The target is a volume per atom of 18.10 Å³ for Au (bcc), to within 0.30 Å³. The setting varied is share of Au replaced by Na, and each run uses PBE in VASP 6.6.1. Of all possible settings, only 0, 25, 50, 75 and 100 % are covered by calculations.

At 50 %, the starting point, the result is 21.77 Å³. This is too high. A single run does not show which way to go, so a second run is made at 75 %. It gives 24.79 Å³. Drawing a straight line through the two latest results puts the target near 20 %. At 25 %, the nearest setting, the result is 18.84 Å³. A further step in the same direction, to 0 %, returns 18.03 Å³. With that, the result lies within the tolerance, and the search stops after four runs. For exactly 18.10 Å³, interpolating between runs gives a setting of about 2.2 %.